We search 14 crystals that contain yttrium for a band gap of 4.109 eV, within 0.200 eV, calculating one candidate after another with r2SCAN in VASP. Structure relaxation was done first, with PBE, and the values here build on those structures. Here is the mean atomic mass of every candidate, which we know beforehand.

```
candidate,mean atomic mass (u)
GdY2Fe9 (R3m),70
Y3GaO6 (R3),43
YSbO4 (P2/c),46
YMn6SiGe2Sn3 (P-6m2),73
YAgSi (P-62m),75
YAl2BiO6 (I-42m),45
YMg (CsCl type),57
Y2AlGaO6 (R-3),37
Y2SiGeO7 (Pm),36
LaYCdO4 (I4mm),58
LuYAl2O6 (Pmma),41
YTiSi (P4/nmm),55
La2YAlO6 (P4/mmm),49
YAl4Ga2InO12 (R3),32
```

In earlier results for crystals that contain yttrium, the band gap was mostly smaller where the mean atomic mass was higher. This tells us which candidate to try next.

We start with La2YAlO6: 2.310 eV. That is too low, so the next pick has a lower mean atomic mass: Y2AlGaO6, at 37 u. It gives 5.489 eV. Too high. We move to a higher mean atomic mass and take YSbO4, with 46 u, which gives 3.075 eV. Too low. We move to a lower mean atomic mass and take Y3GaO6, with 43 u, which gives 4.694 eV. A straight line through the last two results puts the target at a mean atomic mass of about 44 u. The nearest remaining candidate is YAl2BiO6, at 45 u, and it gives 3.143 eV. After five runs, the picture is this: the rule points to a mean atomic mass somewhere from 43 u to 45 u, and we have no untried candidate inside that range. The nearest result came from Y3GaO6, with 4.694 eV.